The question is which of 15 crystals that contain arsenic has a bulk modulus of 45 GPa, within 1 GPa. The bulk modulus is calculated for one candidate at a time with PBE in the unnamed plane-wave code.

The volume per atom values below come from earlier calculations, one for each candidate.

```
candidate     structure  volume per atom (Å³)
Ga3As2P            P3m1                 22.72
Al2AsP               C2                 22.14
Ga2InAs3          I-4m2                 25.62
AlIn7As2P6           C2                 26.37
Li2Zn2AsP         P-4m2                 16.74
Ga3AsP2            P3m1                 21.77
BaMnBiAs         I4/mmm                 28.91
AlGa2InSb3As         Cm                 30.01
Al3BAs4           P-43m                 20.90
Ga4SbAs2P          Amm2                 24.53
Ga5AsP4            Imm2                 21.40
CaMg2AsN           C2/m                 21.68
Al2GaAs3         Cmc2_1                 23.56
CaLiAs            P-62m                 21.07
Zr2AsP3S12           Pm                 26.22
```

For crystals that contain arsenic, earlier results show that those with a larger volume per atom mostly have a lower bulk modulus. That helps decide which candidate to try next.

The first candidate is Li2Zn2AsP, with a bulk modulus of 59 GPa. Since the result is too high, I moved to a crystal with a larger volume per atom, namely CaLiAs (21.07 Å³), which gives 45 GPa. So this is the one, and the search ends after two runs.